# Adjusting share of Zr replaced by Hf to set the longitudinal speed of sound of ZrN (rock salt)

The aim was a longitudinal speed of sound of 6.38 km/s for ZrN (rock salt), with a tolerance of 0.10 km/s, reached by varying the share of Zr replaced by Hf. All runs were done in UPET at the PET-OMat-S level. Runs were available for 0, 25, 50, 75 and 100 %, and only for these.

A first run was made at 100 %. It gave 5.63 km/s. The first run used a setting at one end of the range and gave a value that was too low. The search therefore moved to the only side left and tried 50 %, which gave 6.37 km/s. The result lay within the tolerance of the target, so no further runs were made.